Finding the share of Si replaced by Ge that gives Si5SnN8 (Pm) the wanted mean nearest-neighbour distance

The question here is at which share of Si replaced by Ge the mean nearest-neighbour distance of Si5SnN8 (Pm) reaches 1.8195 Å, within 0.0050 Å. I answer it with calculations using PBEsol in VASP 6.6.1. For reference, the settings that can be run are 0, 40, 60, 80 and 100 %. Values in between cannot be computed directly.

The first run, at 0 %, gives 1.7532 Å. The starting point was the extreme setting, and the value it produced was too low. Because no setting lies further out, the remaining candidates are all on one side. Running 40 % gives 1.7774 Å. The last step went the right way but not far enough, so the next run is at 80 %. It gives 1.8229 Å. That is close enough to the target of 1.8195 Å, and the search stops after three runs. Interpolated between the runs, 1.8195 Å exactly corresponds to roughly 77.0 %.